For CaH12Br2O6 (P321), the strain along [0001] under uniaxial stress giving a minimum direct gap of 4.385 eV, within 0.005 eV, was sought. The runs used vdW-DF-cx in SIESTA. Runs were available for -1, -0.5, 0, +0.5 and +1 %, and only for these.

A first run was made at -1 %. It gave 4.316 eV. With the first run at the end of the range and its value too low, only one direction was left to search. The run at -0.5 % followed and returned 4.341 eV. The straight line through the last two points crossed the target at about +0.38 %. At +0.5 %, the nearest setting, the result was 4.387 eV. With this the target of 4.385 eV was met within the tolerance, and the search stopped.